Target minimum direct gap: candidates among crystals that contain selenium

The task is to find a minimum direct gap of 2.74 eV, within 0.10 eV, among 11 crystals that contain selenium. Candidates are calculated one at a time using HSE03 in VASP. The crystal structures had been relaxed with PBEsol before these calculations. The following table gives the known mean atomic mass for all candidates.

```
candidate,structure,mean atomic mass (u)
Zn3CdHgSe5,Imm2,90
Pb7Se3S4,R-3m,130
MgPbSeS,P3m1,86
CdSnPbSe3,P3m1,113
Mg2CrSeO8,Amm2,26
FeSe2,Pnnm,71
SiSe2,I-42d,62
Zn3BeSeS3,P3m1,48
Na3AsSe3,P2_13,54
Mg8Se3S5,P3m1,37
Pb5TeSe2S2,R-3m,139
```

In earlier results for crystals that contain selenium, the mean atomic mass and the minimum direct gap mostly moved in opposite directions, with a higher mean atomic mass matching a smaller minimum direct gap. This informs which candidate comes next.

The first candidate is CdSnPbSe3, and its minimum direct gap comes out as 0.51 eV. To raise the value, the next candidate has a lower mean atomic mass. This is Mg8Se3S5 at 37 u, giving 3.47 eV. A straight line through the last two results puts the target at a mean atomic mass of about 56 u. Of the remaining candidates, Na3AsSe3 comes nearest (54 u), and it gives 2.72 eV. This crystal falls within the tolerance and is therefore the match. The search took three runs.